The search looks among 12 point defects in crystals that contain arsenic for one with a change in volume per atom of 2.03 % ± 0.20 %. Candidates are calculated one by one with r2SCAN in VASP. Earlier calculations give the distance to the site's neighbours of each candidate, listed below.

```
candidate    crystal structure                      defect  mean distance to neighbours (Å)
Ga4B2Sb3As3               P3m1                    8.33% Sn                            2.692
AlGaIn2As4               P-42m  Ge-doped, cell of 32 atoms                            2.533
In2AsP                      Cm   S-doped, cell of 24 atoms                            2.666
Ga3AgAs2Se2              P-4m2  Ca-doped, cell of 32 atoms                            2.806
Ga5SbAs4                   R3m  Pb-doped, cell of 30 atoms                            2.746
Ga2InAs2P                 P3m1  Zn-doped, cell of 24 atoms                            2.404
GaIn3As2P2                 R3m  Se-doped, cell of 32 atoms                            2.660
Al2SbAs                   P3m1                    4.17% Zn                            2.505
Ga2SbAs                    R3m  Si-doped, cell of 32 atoms                            2.392
SrCu4As2                  R-3m   K-doped, cell of 28 atoms                            3.386
GaInAsP                    R3m  Ge-doped, cell of 32 atoms                            2.442
TaNbAsP                     Pc  Hf-doped, cell of 32 atoms                            2.615
```

Among point defects in crystals that contain arsenic, a larger distance to the site's neighbours has mostly gone with a larger change in volume per atom in earlier results, and the search uses this as a guide.

The search begins with Pb-doped Ga5SbAs4, which gives 3.18 %. Since the value is above the target, the next candidate has a smaller distance to the site's neighbours: Ge-doped AlGaIn2As4 at 2.533 Å, giving -0.34 %. The last two results, on a straight line, place the target near a distance to the site's neighbours of 2.676 Å. We take S-doped In2AsP, the closest of the rest at 2.666 Å, and obtain 1.50 %. Linear estimate from the last two results: a distance to the site's neighbours of about 2.704 Å. Nearest remaining candidate: Ga4B2Sb3As3 with 8.33% Sn (2.692 Å). Result: 2.07 %. This value matches the target of 2.03 % within the tolerance, so the search ends with this crystal.